**Candidates among crystals of space group P2/c for a required minimum direct gap**

Calculations with r2SCAN in VASP were performed for one candidate at a time, in order to identify among 11 crystals of space group P2/c one whose minimum direct gap is 3.3 eV, within 0.1 eV.

The candidates are listed below together with their formation energy, as determined in earlier calculations.

```
candidate,formation energy (eV/atom)
ZnWO4,-2.15
NbGaO4,-2.61
NbAlO4,-3.14
SiGeO4,-2.34
AlAgMo2O8,-2.16
LuNbO4,-3.47
InAgW2O8,-1.99
ScNbO4,-3.41
ScTaO4,-3.51
LaTaO4,-3.56
NbInO4,-2.56
```

For crystals of space group P2/c, earlier results indicate that the minimum direct gap is mostly smaller where the formation energy is higher. This was taken into account when the candidates were chosen.

The calculation for LaTaO4, taken first, gave 4.7 eV.

The target having been exceeded, NbInO4 was chosen for its higher formation energy of -2.56 eV/atom. Its calculation gave 3.9 eV.

As the value exceeded the target, ZnWO4, whose formation energy is higher at -2.15 eV/atom, was calculated next and gave 3.3 eV.

This crystal was therefore identified as the one sought, after three runs.